# Selecting from crystals with the zinc-blende structure by lattice parameter a

One candidate at a time, the lattice parameter a of 9 crystals with the zinc-blende structure is calculated with PBE+D3 in CP2K 2026.2 until one lies within 0.08 Å of 6.55 Å. The following table gives the mean atomic mass of each candidate, which is already known.

| candidate | mean atomic mass (u) |
|---|---|
| CdS | 72 |
| BiTe | 168 |
| SrO | 52 |
| MgTe | 76 |
| GaAs | 72 |
| GaBi | 139 |
| AlN | 20 |
| BP | 21 |
| CdSe | 96 |

For crystals with the zinc-blende structure, earlier results point to a link: a higher mean atomic mass usually comes with a larger lattice parameter a. The search uses this as a guide. A first calculation, for CdSe, yields a lattice parameter a of 6.13 Å. The value lies below the target, so the search turns to a higher mean atomic mass and takes GaBi, at 139 u. This gives 6.41 Å. Linear estimation from the last two results suggests a mean atomic mass of about 160 u. With 168 u, BiTe is the nearest candidate left. It yields 7.19 Å. No remaining candidate has a mean atomic mass between 139 u and 168 u, which is where the results so far and the guiding rule put the wanted crystal. The search therefore ends without finding it. The nearest value was 6.41 Å, obtained for GaBi.